A search of crystals that contain aluminium for a given minimum direct gap

The task is to find a crystal with a minimum direct gap of 3.534 eV, within 0.080 eV, among 14 crystals that contain aluminium. The minimum direct gap of each candidate is computed separately with LDA in CP2K. Values of formation energy for the candidates, known from earlier calculations, are given in the table.

```
candidate          formation energy (eV/atom)
GaAl3N4 (P3m1)                          −1.53
Al3SbP2 (I-4m2)                         −0.43
AlSbTeSe2 (R3m)                         −0.38
Al2GaAs3 (P3m1)                         −0.44
Al3AsP2 (I-4m2)                         −0.59
AlInO3 (I4/mcm)                         −2.43
AlGa2As3 (I-4m2)                        −0.39
Al2SeS (P2_1/m)                         −0.79
GaAlN2 (Pmma)                           −0.77
Sc2AlIn2N5 (R3m)                        −1.21
Al3GaInAs5 (R3m)                        −0.39
Al4As3P (Pmm2)                          −0.53
AlGa5Sb5As (Pmm2)                       −0.18
AlIn2SbP2 (I-4m2)                       −0.24
```

In earlier results for crystals that contain aluminium, crystals with a higher formation energy mostly have a smaller minimum direct gap. This rule, which applies to crystals that contain aluminium, directs the search.

A first calculation, for Al2GaAs3, yields a minimum direct gap of 1.135 eV. The result falls short of the target. We therefore choose GaAl3N4, whose formation energy is lower (−1.53 eV/atom), and obtain 3.546 eV. Since this agrees with the target 3.534 eV, the crystal sought has been found.